### Going through crystals that contain sodium to match an elastic constant C13

We're looking through 10 crystals that contain sodium for an elastic constant C13 of 30.9 GPa, with a tolerance of 2.0 GPa. The elastic constant C13 of each candidate is calculated with SevenNet-l3i5 in SevenNet as we go.

So we start from what earlier calculations give for the formation energy of each candidate:

| candidate | structure | formation energy (eV/atom) |
|---|---|---|
| Na2TaNbO6 | R3 | −2.532 |
| Na2Mg2CS | P4mm | −0.259 |
| Na2ZnPt | P4/mmm | −0.044 |
| NaLaTa2O6 | P4/mmm | −2.755 |
| Na3AgO3 | P4_2/mnm | −0.989 |
| Na2TaNbO6 | P4/mmm | −2.514 |
| KNa2AsO4 | I-42m | −1.726 |
| NaReO4 | I4_1/a | −1.808 |
| NaBeAs | P6_3/mmc | −0.406 |
| NaNb2AgO6 | R3 | −2.093 |

So for crystals that contain sodium, earlier results say the formation energy and the elastic constant C13 mostly move in opposite directions. A higher formation energy tends to mean a lower elastic constant C13, and we pick on that basis.

1. Starting with Na2Mg2CS, we get an elastic constant C13 of 0.9 GPa.
2. The result lies below the target. The next candidate therefore has a lower formation energy, namely Na3AgO3 at −0.989 eV/atom, and gives 32.2 GPa.

So the search is over, since this crystal is the one being looked for.